## Selecting from crystals of space group P6_3/mmc by formation energy

This search goes through 14 crystals of space group P6_3/mmc, calculating the formation energy of each in turn with r2SCAN in VASP, until one reaches -2.384 eV/atom within 0.090 eV/atom. The mean nearest-neighbour distance of each candidate is known from earlier calculations, as listed below.

```
candidate  mean nearest-neighbour distance (Å)
Ti2GaSi                                 2.5448
NaSiPb                                  2.9993
LiAg3                                   2.8399
Pd2Ge                                   2.5905
LaAlAu                                  2.8726
ThPd3                                   2.8924
SrRuO3                                  2.1207
RuPbO3                                  2.1151
Na2MgPb                                 3.1309
Sn2CS                                   2.5480
Li2MgSb                                 2.7686
Cs3AuSe                                 3.5397
AlCuO2                                  1.8755
AlBiO3                                  1.9633
```

Earlier results for crystals of space group P6_3/mmc show that those with a larger mean nearest-neighbour distance mostly have a higher formation energy. This guides the choice. For Sn2CS, the first candidate, the formation energy is 0.515 eV/atom. That is too high, so a crystal with a smaller mean nearest-neighbour distance is next: AlCuO2, whose mean nearest-neighbour distance is 1.8755 Å. It gives -2.338 eV/atom. This is the crystal that was looked for. It meets -2.384 eV/atom, and the search needed two runs.